## Finding the pressure that gives CdSnO2 (P4mm) a target change in volume per atom

Calculations with PBE+D3(BJ) in VASP 6.6.1 are used to find out at which pressure the change in volume per atom of CdSnO2 (P4mm) equals -8.9 %, to within 0.5 %. Calculations are possible at 1.5, 3, 4.5 and 6 GPa. Settings in between these values are not covered.

A first run is made at 4.5 GPa. It gives -10.6 %. This is below the target, and a single run does not show which way to move, so a second run is made at 3 GPa. It gives -7.9 %. The search ends without a setting inside the tolerance. Between 3 GPa and 4.5 GPa, two adjacent settings, the result passes through -8.9 %, yet neither run is close enough. The nearer one is 3 GPa, giving -7.9 %, and a linear estimate puts the target at roughly 3.6 GPa.